Which of 9 crystals of space group P3_121 that contain oxygen has a band gap of 11.07 eV, within 0.20 eV? To answer this, GLLB-SC calculations in GPAW were run for one candidate at a time. All structures were taken from prior relaxations with PBEsol. For all candidates, the mean atomic mass was known beforehand:

```
candidate	mean atomic mass (u)
B2O3	13.9
HfO2	70.2
SiO2	20.0
TiO2	26.6
AlPO4	20.3
Al2O3	20.4
SrLi2SiO4	24.2
Ga2O3	37.5
GeO2	34.9
```

Among crystals of space group P3_121 that contain oxygen, a higher mean atomic mass had mostly gone with a smaller band gap in earlier results. The search used this as a guide, within crystals of space group P3_121 that contain oxygen only. The search began with Al2O3, which gave 7.18 eV. Too low. A lower mean atomic mass was sought, and B2O3, at 13.9 u, gave 10.95 eV. This was the crystal sought, and the search for 11.07 eV ended after two runs.